The aim of this search is to find the biaxial strain in its plane at which the minimum direct gap of Pt2Se3S (single layer) reaches 1.32 eV, within 0.02 eV. Each setting is checked by a calculation with PBE in FLEUR. The available settings are 0, +1.2, +2.4 and +4.8 %, and runs at any other setting are not possible.

The initial run is made at 0 % and returns 1.53 eV. With the starting setting at the edge of what is available and its result above the target, the search can only proceed in one direction. It moves to +2.4 %, where the calculation returns 1.31 eV. The result is within the tolerance, so the workflow accepts it and stops the search. Interpolation between the runs gives about +2.29 % as the setting for exactly 1.32 eV.